### Strain along [110] under uniaxial stress and the volume per atom of AlPO4 (I-4): locating a target value

Find the strain along [110] under uniaxial stress for which the volume per atom of AlPO4 (I-4) equals 15.61 Å³, within 0.03 Å³. The calculations use PBEsol and run in VASP. Calculations are available only at -1.2, 0, +1.2 and +2.4 %.

The first setting is 0 %. The value there is 15.77 Å³.

We have a value that is too high. It is known that stretching a crystal usually gives it more volume. This points to -1.2 % as the next setting. That run gives 15.60 Å³.

The run at -1.2 % gives 15.60 Å³, within the tolerance. The answer is -1.2 %, found after two runs.